The effective electron mass of crystals of space group R3: a search for a set value

The task is to find a crystal with an effective electron mass of 0.386 mₑ, within 0.030 mₑ. There are 8 crystals of space group R3 to choose from. We calculate them one by one with r2SCAN+rVV10 in VASP. The crystal structures were relaxed beforehand with PBE.

The band gap of every candidate is known from earlier calculations. Here they are.

```
candidate	band gap (eV)
LuAlGa2S6	1.4
LuAlGa2Se6	0.6
LaY2ScO6	4.7
Mg2GeSnO6	3.6
Sc2AlGaO6	5.2
Al2GaInSe6	0.5
Mg2SiGeO6	5.1
LaScBi2O6	3.3
```

Among crystals of space group R3, a larger band gap mostly goes with a larger effective electron mass. Earlier results show this. It guides our choice.

First we calculate Al2GaInSe6. Its effective electron mass is 0.066 mₑ. The result is too low. A crystal with a larger band gap should help. We choose LaScBi2O6, at 3.3 eV, and get 0.922 mₑ. A linear estimate through the two most recent results gives a band gap of about 1.5 eV. Of the candidates still available, LuAlGa2S6 lies nearest at 1.4 eV, and its result is 0.408 mₑ. This crystal meets the target of 0.386 mₑ. The search ends after three runs.